We want a mean nearest-neighbour distance of 2.6282 Å for CuIr (WC type), within 0.0007 Å. The setting to change is the biaxial strain in the (0001) plane. All runs are PBEsol calculations in GPAW. The available settings are 0, +0.75, +1.5 and +2.25 %. Runs at any other setting are not possible.

The first run, at 0 %, gives 2.6334 Å. We started at an extreme setting. The value there is too high. This leaves settings on one side only. Next comes +1.5 %, with a result of 2.6266 Å. The runs at 0 % and +1.5 % bracket the target. The next run is at +0.75 %, in between. The result is 2.6300 Å. So none of the available settings works. The results for the neighbours +0.75 % and +1.5 % enclose 2.6282 Å, yet both lie outside the tolerance. The nearer one is +1.5 %, with 2.6266 Å. A straight line through both results reaches 2.6282 Å near +1.15 %.

The runs are summed up in the table that follows. They appear in the order in which they were made.

```
strain (%)	mean nearest-neighbour distance (Å)
0	2.6334
1.5	2.6266
0.75	2.6300
```